Which of 14 crystals that contain iron has a mean nearest-neighbour distance of 2.621 Å, to within 0.020 Å? To find out, the mean nearest-neighbour distance is calculated for one candidate at a time with PBE in GPAW.

Each candidate comes with a known mean atomic mass, listed here:

\begin{tabular}{lrr}
\hline
candidate & structure & mean atomic mass (u) \\
\hline
FeSi & CsCl type & 42.0 \\
MnFe2Co3 & Cmmm & 57.2 \\
Fe2NiCu & P3m1 & 58.5 \\
La2AlFeS6 & P4/mmm & 55.3 \\
LiFeAs & P4/nmm & 45.9 \\
ZnCrAlFe & P4mm & 50.1 \\
Fe6CoPt & P4/mmm & 73.6 \\
ScFeGe & P-62m & 57.8 \\
FeNi3 & Cu3Au type & 58.0 \\
FeGe & zinc blende & 64.2 \\
FeNiPt2 & P4/mmm & 126.2 \\
BiFeO3 & R3c & 62.6 \\
SrMnFeSbO6 & R3 & 41.6 \\
FeCoAgPb & F-43m & 107.5 \\
\hline
\end{tabular}

Looking at earlier results for crystals that contain iron, a higher mean atomic mass generally comes with a larger mean nearest-neighbour distance. This trend, limited to crystals that contain iron, shapes the search.

The first candidate is La2AlFeS6, with a mean nearest-neighbour distance of 2.502 Å. Since the value is below the target, a crystal with a higher mean atomic mass comes next. Fe6CoPt, whose mean atomic mass is 73.6 u, yields 2.506 Å. The result falls short, pointing to a crystal with a higher mean atomic mass. We take FeCoAgPb, at 107.5 u, and obtain 2.787 Å. So the search stops short. Taken together with the rule that has guided it, the results so far place the wanted mean atomic mass between 73.6 u and 107.5 u, and not one of the candidates left to try lies there. Of everything calculated, Fe6CoPt came nearest, with 2.506 Å.